Which of 12 crystals of space group Imma has a band gap of 2.569 eV, to within 0.200 eV? To answer this, the band gap is calculated with r2SCAN in VASP 6.6.1 for one candidate at a time. Previous calculations supply the following values of the formation energy for the candidates.

| candidate | formation energy (eV/atom) |
|---|---|
| BaZrTi2O7 | −3.355 |
| BaPbO3 | −1.956 |
| Ca3SiO | −1.645 |
| HfTiSe4 | −1.410 |
| LiBiTeO6 | −1.143 |
| LiTaTeO6 | −2.049 |
| PdPt | −0.031 |
| CaTiO3 | −3.477 |
| InAg | 0.013 |
| TiWS4 | −1.016 |
| YScO3 | −3.833 |
| LaAlO3 | −3.688 |

Among crystals of space group Imma, a higher formation energy has in earlier results mostly gone together with a smaller band gap. The search draws on this tendency. For Ca3SiO, the first candidate, the calculation yields 0.324 eV. Since the value falls short of the target, the next candidate should have a lower formation energy. The choice falls on CaTiO3 (−3.477 eV/atom), which gives 2.642 eV. The result matches the target of 2.569 eV, so this crystal is the one sought.